Calculations with PBEsol in SIESTA determine at which biaxial strain in the (001) plane the strain normal to the plane of Si3Ge3N8 (Imm2) reaches -0.7 %, to within 0.2 %. No setting other than -2, -1, +1 and +2 % can be run.

Run one, at +2 %: -1.5 %. The value so far is too low. Since a crystal that is stretched in a plane usually gets thinner across it, the next run uses +1 %, which gives -0.8 %. That result meets the target of -0.7 % within the tolerance. The search stops after two runs.